## Finding the biaxial strain in the (0001) plane that gives GaInSeS (R3m) a chosen volume per atom

Goal: a volume per atom of 25.53 Å³ for GaInSeS (R3m), within 0.05 Å³, by choosing the biaxial strain in the (0001) plane. Method: PBE+D3(BJ), run in VASP 6.6.1. Only the settings -1.6, -0.8, 0, +0.8 and +1.6 % are open to us.

First run: at 0 %, the result is 25.26 Å³. At this point the value is too low. A known fact helps here: stretching a crystal usually gives it more volume. It points the search toward +0.8 %. The value for +0.8 % is 25.53 Å³. That result is close enough to the target of 25.53 Å³. The search stops here.